Goal: the strain along [010] under uniaxial stress at which the uniaxial stress of NiPdSi2 (Pmn2_1) reaches -1.52 GPa, within 0.30 GPa. Calculations with PET-MAD-S 1.6 in UPET 0.3.1 answer this. Runs are possible only at -2.4, -1.2, +1.2 and +2.4 %.

We start at +1.2 % and obtain 1.59 GPa. It is known that more stretching needs more tensile stress. With the value too high, the next setting is -2.4 %, and it gives -3.23 GPa.

The last two runs, joined by a straight line, point to about -1.1 %. The nearest setting available is -1.2 %, which gives -1.47 GPa. That lies within tolerance of the target of -1.52 GPa. The search ends after three runs.

The table lists every run above in the order it was made.

| strain (%) | uniaxial stress (GPa) |
|---|---|
| 1.2 | 1.59 |
| -2.4 | -3.23 |
| -1.2 | -1.47 |